I am looking for the share of Sr replaced by Ba at which the formation energy of Sr6SnPbO2 (P4/mmm) comes to −1.638 eV/atom (within 0.008 eV/atom), using LDA in VASP 6.6.1. Runs are possible only at 0, 33.3, 50, 83.3 and 100 %, so the answer has to come from these settings.

At 0 % I get −1.717 eV/atom. First run: extreme setting, value too low. Remaining settings lie on one side. Run at 50 % gives −1.619 eV/atom. The linear estimate from the last two runs is about 40 %. At 33.3 %, the nearest setting I can use, the result is −1.639 eV/atom. Since this is within the tolerance, no further runs were needed.